To find the pressure at which NbB2 (P6/mmm) had a lattice parameter a of 3.090 Å, within 0.001 Å, a series of PET-OMAD-S calculations was run in UPET. Only the settings 0, 2, 4, 6 and 8 GPa were available for the runs.

A first run was made at 0 GPa and gave 3.096 Å. The result up to this point had been too high. As pressure usually shortens the lattice parameters, 2 GPa lay on the side that should correct this, and it gave 3.090 Å. The run at 2 GPa gave 3.090 Å, which met the target of 3.090 Å after two runs in all.